In this example we search 10 crystals that contain copper for one with a formation energy of -0.565 eV/atom, within 0.070 eV/atom. Each candidate's formation energy is calculated in turn with PBEsol in the unnamed plane-wave code. The mean atomic mass is already known for all the candidates. It is listed below.

```json
[
  {"candidate": "AlCu3", "structure": "Pm-3n", "mean atomic mass (u)": 54.4},
  {"candidate": "Ba2Cu3O5", "structure": "Cmmm", "mean atomic mass (u)": 54.5},
  {"candidate": "Cu2AgSbSe4", "structure": "I-42m", "mean atomic mass (u)": 84.1},
  {"candidate": "LiCu2", "structure": "CdI2 type", "mean atomic mass (u)": 44.7},
  {"candidate": "ZnAlCuSe3", "structure": "Cm", "mean atomic mass (u)": 65.5},
  {"candidate": "CuIr", "structure": "P4/mmm", "mean atomic mass (u)": 127.9},
  {"candidate": "Ga4Cu2P2SeS3", "structure": "C2", "mean atomic mass (u)": 53.6},
  {"candidate": "Mg2ZnCuO4", "structure": "Pmmm", "mean atomic mass (u)": 30.2},
  {"candidate": "CuAgSi4Sb6", "structure": "Cm", "mean atomic mass (u)": 84.5},
  {"candidate": "In2CuAg", "structure": "Pmmm", "mean atomic mass (u)": 100.3}
]
```

Among crystals that contain copper, a higher mean atomic mass has mostly gone with a higher formation energy in earlier results, and this helps us decide what to try next.

The first candidate is CuIr. Its formation energy comes out as 0.289 eV/atom.

That is too high, so we pick a crystal with a lower mean atomic mass: In2CuAg, whose mean atomic mass is 100.3 u. It gives 0.085 eV/atom.

We are above the target, so we go to ZnAlCuSe3, whose mean atomic mass is lower at 65.5 u. This gives -0.611 eV/atom.

That is close enough to the target of -0.565 eV/atom, so the search ends with this crystal.